Among 9 crystals that contain niobium, one with a maximum zone-centre phonon frequency without LO shift of 431.63 cm⁻¹ within 20.00 cm⁻¹ is sought. The calculations use PBE in GPAW 26.7.0, one candidate at a time.

Listed here is mean nearest-neighbour distance for the candidates, as found in earlier calculations.

| candidate | mean nearest-neighbour distance (Å) |
|---|---|
| NbFeSb (half-Heusler) | 2.58 |
| Nb3VC2 (P3m1) | 2.15 |
| TaNb3 (Fm-3m) | 2.87 |
| Cs2TaNbS6 (Fm-3m) | 2.67 |
| TaNbP4 (Cm) | 2.47 |
| TaNbW2 (P4/mmm) | 2.81 |
| NbN (WC type) | 2.23 |
| NbTlC2 (P6_3mc) | 2.09 |
| TaNbBi2 (Imm2) | 2.88 |

Guiding the choice is a rule from earlier results for crystals that contain niobium: as mean nearest-neighbour distance rises, maximum zone-centre phonon frequency without LO shift mostly falls.

For the first candidate, NbFeSb, the maximum zone-centre phonon frequency without LO shift comes out at 261.93 cm⁻¹.

The value lies below the target. A candidate with a smaller mean nearest-neighbour distance is needed. NbN, at 2.23 Å, gives 526.52 cm⁻¹.

Too high. Next is TaNbP4, whose mean nearest-neighbour distance of 2.47 Å is larger, with a result of 434.88 cm⁻¹.

The search is complete after three runs, since this crystal meets the target.